Locating the biaxial strain in the (0001) plane at which TiSiC2 (P6_3mc) reaches a target mean nearest-neighbour distance

We search for the biaxial strain in the (0001) plane at which the mean nearest-neighbour distance of TiSiC2 (P6_3mc) reaches 1.9095 Å within 0.0009 Å, using PBEsol calculations in GPAW 26.7.0. The available settings are limited to -1.5, 0, +1.5 and +3 %.

The first run, at 0 %, gives 1.9153 Å. So far the result is too high. From physics, stretching a crystal usually moves its atoms apart. This points to -1.5 %, and the run gives 1.9095 Å. The result meets the target of 1.9095 Å within the tolerance, so the search stops after two runs.